### Search for a target formation energy among crystals that contain aluminium

The question is which of 11 crystals that contain aluminium has a formation energy of -2.2632 eV/atom, within 0.0800 eV/atom. The formation energy is calculated with r2SCAN in the unnamed code, one candidate at a time. Values of the mean nearest-neighbour distance from earlier calculations are available for all candidates and are given in the table.

\begin{tabular}{lr}
\hline
candidate & mean nearest-neighbour distance (Å) \\
\hline
AlGa2InO6 (P-3m1) & 1.96 \\
AlGa3Bi2As2 (Cmm2) & 2.56 \\
Al2GeSe (I-42d) & 2.46 \\
Al3Pt2 (P-3m1) & 2.51 \\
AlInO3 (R3c) & 1.93 \\
NbAlC (P4/nmm) & 2.06 \\
Al6Cu5Pt (Pmmm) & 2.58 \\
AlGaIn2AsP3 (Cm) & 2.44 \\
Al2CuRu3 (P-3m1) & 2.55 \\
Al3W2 (I4/mmm) & 2.64 \\
Al2Cu2TeS3 (C2) & 2.32 \\
\hline
\end{tabular}

In earlier results for crystals that contain aluminium, the mean nearest-neighbour distance and the formation energy mostly rise together, and this relation guided which candidate came next. The initial candidate, Al3W2, has a calculated formation energy of 0.0739 eV/atom. Since the value exceeds the target, the next candidate is AlInO3, whose mean nearest-neighbour distance is smaller at 1.93 Å. Its result is -2.5202 eV/atom. A linear estimate from the two latest results places the target near a mean nearest-neighbour distance of 2.00 Å. The nearest remaining crystal is AlGa2InO6 (1.96 Å), which yields -2.2132 eV/atom. This crystal is therefore the one that was sought, and the search ended there.